We seek the biaxial strain in the (010) plane for which the calculated volume per atom of GeSb2Te3Se (Cm) equals 29.418 Å³ within 0.060 Å³. All runs use rev-vdW-DF2 in VASP. Runs can be carried out at -3, -2, -1 and 0 %, and at no other setting.

Starting at 0 %, the calculation gives 29.875 Å³. The value so far is too high. Since stretching a crystal usually gives it more volume, the next setting is -1 %, which gives 29.452 Å³. This meets the target of 29.418 Å³ within the tolerance. The search is complete.